At what biaxial strain in the (110) plane is the density of AlW2 (P4_2/mnm) equal to 14.00 g/cm³, within 0.01 g/cm³? We answer with PBE runs in the unnamed plane-wave code. Runs are possible only at -0.5, 0, +0.5 and +1 %.

Run 1, at 0 %, gives 14.18 g/cm³. Because stretching a crystal usually lowers its density, a result that is too high calls for +1 % next. It gives 14.00 g/cm³. Close enough to 14.00 g/cm³, within the tolerance. Done.